## Screening crystals of space group Cm for a target band gap

Out of 13 crystals of space group Cm, the goal is one with a band gap of 3.30 eV, within 0.10 eV. Candidates are calculated one after another with TPSS in VASP. The crystal structures were relaxed beforehand with r2SCAN, not with the method used for these values.

Here are the candidates with their mean atomic mass, which is known beforehand.

<table>
<tr><th>candidate</th><th>mean atomic mass (u)</th></tr>
<tr><td>NaYSeS</td><td>55.7</td></tr>
<tr><td>Zr2TiGeO8</td><td>35.9</td></tr>
<tr><td>MgCd2HgTe4</td><td>120.0</td></tr>
<tr><td>Al5InAs5P</td><td>54.6</td></tr>
<tr><td>WMoBiP3</td><td>96.9</td></tr>
<tr><td>AlB3Sb2N2</td><td>41.4</td></tr>
<tr><td>Zr2TaNbN4</td><td>64.0</td></tr>
<tr><td>AlGa4InAs5P</td><td>68.9</td></tr>
<tr><td>LaLuY2O6</td><td>58.8</td></tr>
<tr><td>HfCu2HgSeS3</td><td>85.2</td></tr>
<tr><td>Al3InO6</td><td>29.2</td></tr>
<tr><td>Nb2W2Mo</td><td>129.9</td></tr>
<tr><td>NbW2CN2</td><td>83.4</td></tr>
</table>

Earlier results for crystals of space group Cm show that those with a higher mean atomic mass mostly have a smaller band gap. That is a useful guide when choosing the next candidate.

Starting with AlGa4InAs5P, the result is 0.70 eV.

We are below the target, so I chose Al3InO6, which has a lower mean atomic mass (29.2 u). The calculation gives 3.37 eV.

So this crystal is the one, found after two runs.